To determine at which pressure the volume per atom of Si3GeC4 (Pmm2) comes to 10.983 Å³ (within 0.020 Å³), we performed a series of rev-vdW-DF2 calculations with Quantum ESPRESSO 7.5. Runs can be carried out only at 0, 1, 2 and 4 GPa, with no intermediate settings.

We began at 0 GPa, which yields 11.359 Å³. With the current value too high, the choice of the next setting follows from the fact that pressure lowers the volume per atom. Accordingly, 2 GPa is calculated next and yields 11.142 Å³. A straight line through the last two runs reaches the target at about 3.5 GPa. The nearest available setting is 4 GPa, which gives 10.970 Å³. With this result inside the tolerance, the search stops, having taken three runs in total.